### Pressure needed for a given mean nearest-neighbour distance in Cs4I3Br (Im-3m)

Which pressure gives Cs4I3Br (Im-3m) a mean nearest-neighbour distance of 3.635 Å, within 0.020 Å? Runs with PBE in CP2K settle it. Runs are possible only at the following settings: 0, 1.5, 3 and 6 GPa.

The first run, at 3 GPa, gives 3.768 Å.

So far the result is too high. Because pressure usually brings the atoms closer together, the search moves to 6 GPa, which gives 3.648 Å. That result is close enough to 3.635 Å. The search stops after two runs.